## Finding the biaxial strain in the (100) plane that gives TiO2 (Pbca) a chosen volume per atom

We ask at which biaxial strain in the (100) plane the volume per atom of TiO2 (Pbca) reaches 10.91 Å³ within 0.02 Å³, and answer this with SevenNet-0 calculations in SevenNet 0.13.0. We compute this quantity only at -1.5, 0, +1.5 and +3 %.

The first run, at +1.5 %, gives 11.22 Å³.

The value so far is too high. Since stretching a crystal usually gives it more volume, the next run uses 0 %, which gives 11.06 Å³.

A linear estimate from the last two runs puts the target near -1.4 %, so we run at -1.5 %, the closest available setting, and obtain 10.91 Å³.

With this value inside the tolerance around the target of 10.91 Å³, the search concludes.